# Finding the right shear strain between [100] and [010] for a chosen band gap in BaSrHf2O6 (Imm2)

Calculations with PBEsol, run in CP2K 2026.2, are used here to find the shear strain between [100] and [010] that brings the band gap of BaSrHf2O6 (Imm2) to 3.689 eV within 0.006 eV. The atoms sit where a prior relaxation with r2SCAN placed them. Not every setting is open to calculation. Runs can be carried out at 0, +1.12, +2.25 and +3.38 % only.

At +1.12 %, the starting point, the result is 3.775 eV.

The value is above the target. With a single point the direction is unclear, so the next run is at +3.38 %, giving 3.685 eV.

Close enough: the search is complete.